# Volume per atom of AlIr (CsCl type) as a function of pressure

Sought: the pressure that gives AlIr (CsCl type) a volume per atom of 13.530 Å³ ± 0.020 Å³. Method: MACE-MPA-0. Program: MACE. Calculations are available only at 0, 2, 4, 6 and 8 GPa.

Run 1: 8 GPa, result 13.259 Å³. The result is too low. The next setting, 6 GPa, was taken on the side indicated by the fact that pressure lowers the volume per atom. It gave 13.346 Å³. By a linear estimate from the two latest runs, the target lies at about 1.8 GPa. The run is made at 2 GPa, the nearest possible setting, and gives 13.532 Å³. This is within the tolerance of the target, and the search ends.